Finding the thickness of a film with (110) faces that gives AlNi (CsCl type) the wanted density of states near the Fermi level

Task: find the thickness of a film with (110) faces at which the density of states near the Fermi level of AlNi (CsCl type) reaches 0.511 states/eV per atom, within 0.001 states/eV per atom. We answer this with revPBE calculations in SIESTA. Pick the setting from this list: 4.1, 8.2, 12.3 and 16.4 Å. Other values cannot be run.

The first run is at 8.2 Å. It gives 0.524 states/eV per atom. The result is above the target. To find the direction, we run at 12.3 Å. This gives 0.511 states/eV per atom. We are close enough to 0.511 states/eV per atom now, so we stop. In total we made two runs.